Aim: find which of 14 crystals of space group Cmmm reaches a volume per atom of 35.03 Å³, give or take 1.00 Å³. Method PBE, program unnamed, one crystal at a time. The mean atomic mass is already known for every candidate:

```
candidate,mean atomic mass (u)
BaTiO3,46.64
GaAl3N4,25.84
Hf3C4,83.36
Pb,207.20
Sr5AlO2,62.14
Zn3CdO,64.91
Ga2O,51.81
Be7S,11.89
TiAl2,33.94
CoSbH4,30.79
La3Si2O,81.48
ScAs6,70.64
Si3C,24.07
AlH2,9.67
```

Among crystals of space group Cmmm, a higher mean atomic mass has mostly gone with a larger volume per atom in earlier results, so I let the mean atomic mass guide my choice.

I begin with Zn3CdO and get 18.42 Å³. Below target, so I go to Pb, with a higher mean atomic mass of 207.20 u, and get 35.65 Å³. This crystal meets the target of 35.03 Å³, and the search is over.